For SnO2 (rutile), the mean nearest-neighbour distance depends on the strain along [100] under uniaxial stress. We look for the setting that gives 2.0725 Å, within 0.0006 Å, using PBEsol in VASP. Not every setting can be computed. The runs are limited to -2, -1, 0, +1 and +2 %.

At 0 %, the starting point, the value comes out as 2.0673 Å. Here the result is too low. Since stretching a crystal usually moves its atoms apart, we can tell where to look rather than guess. The next run uses +1 %, and it yields 2.0713 Å. The last step went the right way but not far enough. The next run goes further, to +2 %, and gives 2.0728 Å. We are now within the tolerance, and the search is complete. An interpolation between the runs puts the exact value of 2.0725 Å at about +1.80 %.

For reference, all of these runs are collected in the table that follows. They appear in the order in which they were carried out.

```
strain (%)  mean nearest-neighbour distance (Å)
0                                        2.0673
1                                        2.0713
2                                        2.0728
```